Adjustment of biaxial strain in the (001) plane to obtain a given volume per atom in Mo2Te3Se (Pm)

For Mo2Te3Se (Pm), the biaxial strain in the (001) plane is sought at which the volume per atom equals 23.41 Å³, with a tolerance of 0.03 Å³. The values are obtained from calculations with LDA in CP2K 2026.2. Results can be obtained at -1, 0, +1 and +2 %, and at no other settings.

A first calculation is carried out at +2 % and returns 23.93 Å³. It is known that stretching a crystal usually gives it more volume. As the value at this stage is too high, the search proceeds to +1 %, which gives 23.77 Å³. According to a linear estimate from the last two runs, the target lies at about −1.2 %. The calculation is carried out at −1 %, the nearest available setting, and produces 23.39 Å³. The target is thereby reached within the tolerance, and the search closes after three runs.